Which of the crystals that contain bismuth has the target band gap?

Using B3LYP in VASP, we go through 13 crystals that contain bismuth one by one, looking for a band gap of 3.278 eV within 0.100 eV. The geometries come from an earlier relaxation with PBE.

The mean atomic mass of each candidate is known beforehand and is shown below.

```
candidate,mean atomic mass (u)
ScBiSeO2 (Cmcm),73.0
NaSr3BiO6 (R-3c),53.7
Mg6BiSbAs2 (Fmm2),62.6
AlFeBi2O6 (R3),59.7
Li2BiAsO6 (R3),39.4
ScBiO3 (P3m1),60.4
GeSnBi2Sb2Te8 (P2),133.8
CuBiSeO (P4/nmm),91.9
La2AlBiO6 (R-3),61.0
Bi2SeO2 (I4/mmm),105.8
ScAl2BiO6 (R3),40.4
Li2NbBiO6 (Amm2),41.2
BiVO4 (I4_1/amd),54.0
```

Earlier results for crystals that contain bismuth show that those with a higher mean atomic mass mostly have a smaller band gap, which helps choose where to look next.

The first candidate is Bi2SeO2, and its band gap comes out as 1.531 eV.

Below the target. Mg6BiSbAs2 has a lower mean atomic mass, 62.6 u, and gives 1.130 eV.

With Mg6BiSbAs2, the result went the wrong way despite the rule of thumb. The mean atomic mass is not the whole story, but we continue. A result below the target calls for a crystal with a lower mean atomic mass. The next candidate, Li2BiAsO6 (39.4 u), gives 3.221 eV.

This is the crystal we were looking for, so the search stops here.